**The volume per atom of crystals that contain vanadium: looking for a target value**

Which of 13 crystals that contain vanadium has a volume per atom of 13.247 Å³, within 0.200 Å³? To find out, the volume per atom was calculated for one candidate after another with PBEsol in VASP.

The following table lists the known mean atomic mass of each candidate.

| candidate | mean atomic mass (u) |
|---|---|
| YV2GaO8 (I-4) | 32.4 |
| Sr3VO4 (Pm-3m) | 47.2 |
| VMnAs2Br2 (Pm) | 69.3 |
| NbVO4 (P-42_1m) | 34.6 |
| Sr2YVO6 (Fm-3m) | 41.1 |
| VAu4 (I4/m) | 167.8 |
| V2RuRe (Heusler) | 97.3 |
| V5In (Cmmm) | 61.6 |
| HfTiNbVO8 (Cm) | 41.5 |
| VBO4 (I-4) | 21.0 |
| VGaPb2O6 (P4/mmm) | 63.1 |
| YV2InO8 (I-4) | 36.1 |
| TiVMo2N4 (P-6m2) | 43.3 |

For crystals that contain vanadium, earlier results suggest that a higher mean atomic mass usually goes with a larger volume per atom. This trend helped to decide which candidate to try next. For the first candidate, YV2InO8, the volume per atom is 11.283 Å³. Since the result is too low, I moved to V5In, whose mean atomic mass is higher at 61.6 u, and this gives 14.165 Å³. A linear estimate based on the last two results suggests a mean atomic mass of about 53.5 u. Of the remaining crystals, Sr3VO4 (47.2 u) lies nearest to this, and its result is 15.150 Å³. Sr3VO4 gives a result further from the target, which goes against the rule of thumb and shows that the mean atomic mass is not all that counts. The search continues below. Since the result is too high, I moved to Sr2YVO6, whose mean atomic mass is lower at 41.1 u, and this gives 13.223 Å³. This lies close enough to the target of 13.247 Å³, so the search ended with this crystal after four runs.